At which pressure does the density of Ge3N4 (P31c) come to 5.698 g/cm³, within 0.020 g/cm³? I answered this with calculations using r2SCAN+D3(BJ) in the unnamed plane-wave code. Only 0, 4, 8 and 16 GPa can be used as settings.

A first run at 4 GPa results in 5.392 g/cm³.

At this point the result was too low. It is known that pressure raises the density, so the next run used 16 GPa and gave 5.700 g/cm³. This is within the tolerance of the target, so I stopped the search here.